At which pressure does the density of Si3Ge3N8 (Pm) reach 4.374 g/cm³, within 0.008 g/cm³? We answer this with PBEsol calculations in the unnamed code. The calculations can be run at 0, 2, 4 and 6 GPa and at no other settings.

The first run, at 0 GPa, gives 4.313 g/cm³. The current result is too low, and pressure raises the density. The search therefore moves to 4 GPa and obtains 4.393 g/cm³.

The target lies between the results at 0 GPa and 4 GPa, so the next run is at 2 GPa. It gives 4.353 g/cm³. The search ends without a match. The target of 4.374 g/cm³ falls between the results of the neighbouring settings 2 GPa and 4 GPa, and both miss it by more than the tolerance. 4 GPa comes closest, at 4.393 g/cm³. Linear interpolation puts the target near 3.0 GPa.